Which of 10 crystals that contain niobium has a formation energy of −1.329 eV/atom, within 0.100 eV/atom? We answer this by calculating the formation energy of one candidate after another with r2SCAN in VASP. Values of mean nearest-neighbour distance for all candidates, known from earlier calculations, are collected in the table below.

```
candidate	structure	mean nearest-neighbour distance (Å)
TaNbO5	Immm	1.9313
TaNb2W3	C2/m	2.7522
Nb4N5	I4/m	2.1093
Nb6CN5	P2/m	2.1866
Ta2Nb3P5	R-3m	2.5165
Nb2O5	Cm	1.9162
TiNbCo4	F-43m	2.5107
Nb3Sb2	R-3m	2.8729
NbBiTe4	P2_1/m	2.8621
TiNbVN3	Imm2	2.0895
```

For crystals that contain niobium, earlier results indicate that the formation energy is mostly higher where the mean nearest-neighbour distance is larger. This trend guides the search. The first candidate is Ta2Nb3P5, with a calculated formation energy of −0.613 eV/atom. This is above the target, so a crystal with a smaller mean nearest-neighbour distance is next: Nb6CN5, with 2.1866 Å. It gives −1.098 eV/atom. A straight line through the last two results puts the target at a mean nearest-neighbour distance of about 2.0295 Å. Of the remaining candidates, TiNbVN3 comes nearest (2.0895 Å), and it gives −1.439 eV/atom. Drawing a straight line through the last two points gives a mean nearest-neighbour distance of about 2.1208 Å for the target. Nb4N5, with 2.1093 Å, is the nearest of those left and gives −1.285 eV/atom. This crystal is therefore the one sought, found after four runs.